The target is a volume per atom of 25.4 Å³, with a tolerance of 0.5 Å³, among 11 crystals of space group Cm. Each candidate is calculated separately with PBE+D3(BJ) in VASP. The table below gives the known mean atomic mass of each candidate.

```
candidate    mean atomic mass (u)
NbPS4                          42
GeSnBi4Te8                    146
AlAuBr2Cl2                     76
Sn2Se3S                        84
InBAsN                         54
GaIn5Te2Se4                   101
InBiTe2S                      122
Ga2InSe2S                      74
HfNbSn2Se8                     95
InB7P2N6                       21
AlCuBr2Cl2                     54
```

Earlier results for crystals of space group Cm show that those with a higher mean atomic mass mostly have a larger volume per atom. That guides the choice of the next candidate.

For GeSnBi4Te8, the first candidate, the result is 32.5 Å³. The last result lies above the target. Going to a lower mean atomic mass, the choice is GaIn5Te2Se4 with 101 u, giving 30.3 Å³. The result is above the target, so I moved to a crystal with a lower mean atomic mass, namely Ga2InSe2S at 74 u. It gives 25.1 Å³. This is close enough to 25.4 Å³, and the search ends here after three runs.